At which pressure does the volume per atom of HfTaNb2Si4 (Pmmm) come to 15.619 Å³, within 0.080 Å³? Calculations with PBE in VASP 6.6.1 answer this. Calculations can be run only at the following settings: 0, 5, 10 and 20 GPa.

A first run at 0 GPa gives 16.264 Å³.
With the result too high, the choice of the next setting follows from the fact that pressure lowers the volume per atom. Running 5 GPa gives 15.770 Å³.
The result moved toward the target but did not reach it. Continuing in the same direction, the run at 10 GPa gives 15.346 Å³.
No available setting meets the tolerance. The target of 15.619 Å³ lies between the results for the neighbouring settings 5 GPa and 10 GPa, but neither result is close enough. The nearer one is 5 GPa, at 15.770 Å³. A straight line between the two results reaches 15.619 Å³ at about 6.8 GPa.